At which pressure does the lattice parameter a of Ca2ClF3 (R3m) come to 3.861 Å, within 0.005 Å? The question was answered with PBE calculations carried out in Quantum ESPRESSO. Runs are available at 0, 2, 4 and 6 GPa and at no other settings, which means the setting in question can only be one of these.

A first calculation at 0 GPa yields 3.899 Å.

It is known that pressure usually shortens the lattice parameters. With the current value too high, this pointed the search toward 2 GPa, and the run there gave 3.861 Å. That is close enough to 3.861 Å to fall within the tolerance, and no further runs were needed.